We want to find the biaxial strain in the (0001) plane at which the mean nearest-neighbour distance of MoB2 (R-3m) reaches 1.947 Å, within 0.001 Å. We answer this with calculations using PET-OMat-S in UPET. The runs are limited to 0, +0.5, +1 and +1.5 %.

We begin with a run at +0.5 %. It gives 1.941 Å.

It is known that stretching a crystal usually moves its atoms apart. The current value is too low, so the next setting was +1 %. This run gave 1.947 Å.

So the target of 1.947 Å is met within the tolerance. It took two runs.